Picking, from crystals of space group P-4m2, a crystal with a chosen maximum zone-centre phonon frequency without LO shift

Among 10 crystals of space group P-4m2, we search for one with a maximum zone-centre phonon frequency without LO shift of 314.9 cm⁻¹ within 20.0 cm⁻¹, calculating each candidate separately with PBEsol in the unnamed code. For each candidate, the volume per atom from earlier calculations is listed here.

<table>
<tr><th>candidate</th><th>volume per atom (Å³)</th></tr>
<tr><td>WGeC2</td><td>12.67</td></tr>
<tr><td>GePb4C3</td><td>21.47</td></tr>
<tr><td>Mn3In2Re3C2</td><td>12.98</td></tr>
<tr><td>NbBiO4</td><td>12.27</td></tr>
<tr><td>CdZnS2</td><td>21.81</td></tr>
<tr><td>Ni2AsBr</td><td>17.83</td></tr>
<tr><td>GePb2C</td><td>24.69</td></tr>
<tr><td>Si3SnO8</td><td>19.51</td></tr>
<tr><td>Al3CuP2Se2</td><td>20.86</td></tr>
<tr><td>Hf2AgSb3</td><td>22.08</td></tr>
</table>

Among crystals of space group P-4m2, earlier results show that the maximum zone-centre phonon frequency without LO shift is mostly lower where the volume per atom is larger. This rule guides the search. To start, we take Hf2AgSb3, which gives 177.0 cm⁻¹. To bring the value up, the next candidate has a smaller volume per atom: Si3SnO8 (19.51 Å³). It returns 1192.6 cm⁻¹. Next, a linear estimate gives a volume per atom of about 21.73 Å³, and CdZnS2, with 21.81 Å³, is the closest candidate left. It gives 305.4 cm⁻¹. Here we have found the crystal in question, and no further run is needed.